The aim is to find the strain along [100] under uniaxial stress at which Al2In2Sb2AsP (Pmm2) has a mean nearest-neighbour distance of 2.583 Å, to within 0.001 Å. The runs use PBE in CP2K 2026.2. We can only run the calculations at -4.5, -3, -1.5 and 0 %.

We start at 0 % and get 2.590 Å. The value so far is too high. Since stretching a crystal usually moves its atoms apart, we move to -3 %, which gives 2.575 Å. A straight line through the last two runs reaches the target at about -1.4 %. The nearest available setting is -1.5 %, which gives 2.583 Å. This is within the tolerance, so the search ends here.